We are looking among 8 crystals of space group Pmmm that contain palladium for one with a maximum atomic spin moment of 3.7 μB, to within 0.1 μB. Each candidate is calculated separately with PBE in FLEUR MaX-R8.1. For each candidate, the density of states near the Fermi level is known from earlier calculations and is given in the following table.

```
candidate    DOS within 0.2 eV of the Fermi level (states/eV per atom)
Mn2Fe2Ni3Pd                                                      1.068
MnCoPd2                                                          0.826
MnFePd2                                                          0.814
FeCoNiPd                                                         0.717
NiPdPt2                                                          1.547
FeNiPdIr                                                         0.936
Ni3Pd                                                            1.681
FeNiPdPt                                                         0.843
```

To pick candidates we lean on earlier results for crystals of space group Pmmm that contain palladium: those with a higher density of states near the Fermi level mostly have a smaller maximum atomic spin moment.

First up is FeNiPdIr, with a result of 3.1 μB. Too low. The next candidate is MnFePd2, with a lower density of states near the Fermi level of 0.814 states/eV per atom, and it gives 3.8 μB. The result lies within the tolerance, so this crystal is the one we wanted.